This section locates the biaxial strain in the (10-10) plane at which the calculated mean nearest-neighbour distance of Ge2TeS (R3m) equals 2.6615 Å, within 0.0020 Å. All runs use PBEsol in GPAW 26.7.0. The accessible settings are restricted to 0, +0.5, +1 and +1.5 %.

We start at 0 % and obtain 2.7052 Å. The opening run at the edge of the range produced a value that is too high. With one side excluded, the search continues at +1 %, which yields 2.6728 Å. Drawing a straight line through the last two results points to about +1.35 %. The run at +1.5 %, closest to this, gives 2.6612 Å. The result is close enough to the target of 2.6615 Å, so no further runs are needed.